Finding a crystal with a target band gap among films that contain mercury

Out of 9 films that contain mercury, which one has a band gap of 1.043 eV, to within 0.060 eV? I calculated the candidates one by one with PBEsol in the unnamed code.

Here is the mean nearest-neighbour distance for each candidate, taken from earlier calculations:

| candidate | crystal structure | film | mean nearest-neighbour distance (Å) |
|---|---|---|---|
| CdHg2Se2S(100) | Cmc2_1 | 12.8 Å | 2.5581 |
| MgHgTe2(11-20) | R3m | 6.9 Å | 2.7562 |
| KHg2(100) | Imma | 5.1 Å | 3.1454 |
| Hg2Pb3Te5(11-20) | – | 11 Å, Hg at the surface | 2.9945 |
| MgZn2Hg2Te5(100) | I-4m2 | 8.9 Å | 2.6655 |
| Tl2HgSiTe4(001) | I-42m | 10.5 Å | 2.7866 |
| Zn3Hg2S5(11-20) | R3m | 3.9 Å | 2.2975 |
| CdHgTeSe(11-20) | R3m | 4.5 Å | 2.6200 |
| Mg2Cd2HgTeSe4(100) | C2 | 9.7 Å | 2.5703 |

Earlier results show that, for films that contain mercury, those with a larger mean nearest-neighbour distance mostly have a smaller band gap. The choice of candidates follows this. The first candidate, Zn3Hg2S5(11-20), gives 2.014 eV. This is too high. Going to a larger mean nearest-neighbour distance leads to MgZn2Hg2Te5(100), at 2.6655 Å, which gives 1.027 eV. This crystal matches the target within tolerance, which ends the search.